The aim was a density of 4.15 g/cm³ for LiI (rock salt), within 0.01 g/cm³, by varying the biaxial strain in the (001) plane. Calculations used PBE+D3 in CP2K 2026.2. Only -1.5, -0.75, 0, +0.75 and +1.5 % are available as settings for the runs.

The run at +1.5 % gives 4.11 g/cm³. The current result is too low. Because stretching a crystal usually lowers its density, the search moved to 0 %, which gave 4.20 g/cm³. A straight line through the last two runs reaches the target at about +0.83 %. The nearest available setting is +0.75 %, which gives 4.15 g/cm³. This lies within the tolerance, which ends the search after three runs.